Among 15 platinum-doped crystals, we look for one with a substitution energy of 1.42 eV within 0.30 eV, calculating the substitution energy with r2SCAN+rVV10 in the unnamed code for one candidate at a time. Earlier calculations give the distance to the site's neighbours of each candidate, as the following table lists.

```
candidate  crystal structure                                                              defect  mean distance to neighbours (Å)
Fe                       fcc                                          Pt-doped, cell of 27 atoms                             2.62
AlPd                   P2_13                                          Pt-doped, cell of 32 atoms                             2.78
SiTe2              CdI2 type                                          Pt-doped, cell of 27 atoms                             2.68
TiCo2            cubic Laves                                          Pt-doped, cell of 24 atoms                             2.43
ThNi2            cubic Laves                                          Pt-doped, cell of 24 atoms                             2.63
Sb2S3                   Pnma                                          Pt-doped, cell of 40 atoms                             2.30
Ga5Ni                 I4/mcm                                          Pt-doped, cell of 24 atoms                             2.64
MgSe             zinc blende                                          Pt-doped, cell of 54 atoms                             2.53
CdSiP2                 I-42d                                          Pt-doped, cell of 40 atoms                             2.36
RhMo                    R-3m  Pt-doped, −1% biaxial strain in the (0001) plane, cell of 32 atoms                             2.74
GeO2                P4_2/mnm                                          Pt-doped, cell of 24 atoms                             1.97
LiNbO3                   R3c                                          Pt-doped, cell of 70 atoms                             2.33
HgS              zinc blende                                          Pt-doped, cell of 32 atoms                             2.35
SrTiO3                I4/mcm                                          Pt-doped, cell of 40 atoms                             1.99
In7Pd3                 Im-3m                                          Pt-doped, cell of 40 atoms                             2.79
```

Earlier results for platinum-doped crystals show that those with a larger distance to the site's neighbours mostly have a lower substitution energy. This guides the choice of candidates. Our first calculation, for Pt-doped Fe, gives a substitution energy of -0.83 eV. The value falls short of the target, so we move to Pt-doped TiCo2, whose distance to the site's neighbours of 2.43 Å is smaller. It gives -0.66 eV. Since the result is too low, the next candidate has a smaller distance to the site's neighbours. We choose Pt-doped LiNbO3 (2.33 Å) and obtain 7.26 eV. A straight line through the last two results crosses the target at a distance to the site's neighbours near 2.40 Å. We therefore calculate Pt-doped CdSiP2, whose distance to the site's neighbours of 2.36 Å is closest, and get 0.45 eV. We continue with Pt-doped HgS, whose distance to the site's neighbours is smaller at 2.35 Å, because the last result is too low. This yields 1.52 eV. The result matches the target within the tolerance, which identifies this crystal as the one sought.